One candidate at a time, the band gap is calculated with mBJ in VASP until one of 13 crystals that contain magnesium gives 2.78 eV within 0.10 eV. Before these calculations, each structure was relaxed with PBE.

Listed below, the mean atomic mass of every candidate, known beforehand.

\begin{tabular}{lrr}
\hline
candidate & structure & mean atomic mass (u) \\
\hline
MgTiO3 & P4mm & 24 \\
Mg3B2S6 & Pnnm & 26 \\
MgCdS2 & R3m & 50 \\
LaYMgO4 & I4mm & 45 \\
LiMg6AlO8 & P4/mmm & 19 \\
RbMg2BO3F2 & R32 & 26 \\
Mg2SeS & P-4m2 & 40 \\
MgO & wurtzite & 20 \\
MgCdSn2O6 & R3 & 47 \\
MgSiN2 & R-3m & 20 \\
MgSn4Te2Se3 & Cm & 99 \\
Mg4Si3GeN8 & P1 & 23 \\
Mg2ZnO3 & P-3m1 & 27 \\
\hline
\end{tabular}

Earlier results for crystals that contain magnesium show that a higher mean atomic mass mostly goes with a smaller band gap. This guides the choice of the next candidate. For LiMg6AlO8, calculated first, the result is 5.39 eV. A higher mean atomic mass should lower the result. Candidate MgCdS2 (50 u) gives 3.06 eV. The result is too high. The next candidate is MgSn4Te2Se3, with a higher mean atomic mass of 99 u. It gives 0.56 eV. Search ended without a match after three runs. From the results so far and the search rule, the wanted crystal should have a mean atomic mass between 50 u and 99 u, but no untried candidate falls in that range. Closest result: MgCdS2, at 3.06 eV.